## Progress on adjusting strain along [010] under uniaxial stress to bring the Fermi velocity of CaSi (Cmcm) to a target value

For CaSi (Cmcm), the task is to tune the strain along [010] under uniaxial stress until the Fermi velocity is 3.65 ×10⁵ m/s, within 0.01 ×10⁵ m/s. Each setting is calculated with PBE in GPAW 26.7.0. Only the settings -3, -2, -1 and 0 % are available for runs.

At 0 %, the starting point, the result is 3.74 ×10⁵ m/s.

The first run already used the setting at the end of the range, and its value came out too high. Only settings on one side remain, so the next run used -1 %, which gave 3.65 ×10⁵ m/s.

This result is inside the tolerance, so the search is complete.